Here the search runs over 13 crystals that contain chromium. The aim is a maximum zone-centre phonon frequency without LO shift of 280.17 cm⁻¹, within 20.00 cm⁻¹, and each candidate is calculated separately with r2SCAN in the unnamed code. The following table gives, for each candidate, the volume per atom obtained in earlier calculations.

```
candidate   structure  volume per atom (Å³)
TiCrO3            R3c                10.070
Cr2S3             R-3                17.220
Na3CrCl6        P-31c                24.096
Cr3Ge2          P-6m2                13.680
VCrNi8           P4/m                10.632
CrFeO3            R-3                 9.840
Na3CrF6         P-31c                13.389
Nb5Cr4W        P4/mmm                15.151
TaCr2        P6_3/mmc                13.674
NbCrN          P4/nmm                11.101
CrAg2O4          Cmcm                13.814
CrPt3      Cu3Au type                14.788
Ta8Cr          I4/mmm                17.335
```

Earlier results for crystals that contain chromium show that those with a larger volume per atom mostly have a lower maximum zone-centre phonon frequency without LO shift. This guides the choice of the next candidate.

For Cr3Ge2, the first candidate, the calculation gives a maximum zone-centre phonon frequency without LO shift of 378.08 cm⁻¹. The result lies above the target. We therefore turn to a crystal with a larger volume per atom, namely Nb5Cr4W (15.151 Å³), and obtain 284.30 cm⁻¹. Since the result is within the tolerance, the search has found its crystal.